The task is to find the share of Se replaced by S at which Sb2TeSe2 (R-3m) has a band gap of 0.71 eV, to within 0.03 eV. Each run uses HSE06 in VASP. The geometries are those obtained by relaxing each crystal with PBE+D3(BJ). Runs can only be done at 0, 25, 50, 75 and 100 %. Nothing in between is available.

A first run at 0 % gives a value of 0.43 eV. Run 1 was at an end of the available range. The value was too low. The search continues on the one remaining side. Setting 25 % gives 0.61 eV.

Joining the last two results by a straight line gives about 39 % for the target. At 50 %, the nearest setting, the result is 0.71 eV. The target of 0.71 eV is met within the tolerance, and the search finishes after three runs.